At which strain along [0001] under uniaxial stress does the minimum optical phonon frequency of KSrCO3F (P-6m2) reach 60.28 cm⁻¹, within 0.70 cm⁻¹? We answer this with PBEsol calculations in the unnamed code. You can only run the calculation at the following settings: -0.75, 0, +0.75 and +1.5 %.

Our first run is at +0.75 %. The result is 64.65 cm⁻¹.

We are above the target. To find out which direction helps, we run at -0.75 % as well, which gives 52.69 cm⁻¹.

The linear estimate from the last two runs is about +0.20 %. Of the available settings, 0 % is nearest. It gives 59.97 cm⁻¹.

We are within the tolerance now, so the search stops here after three runs.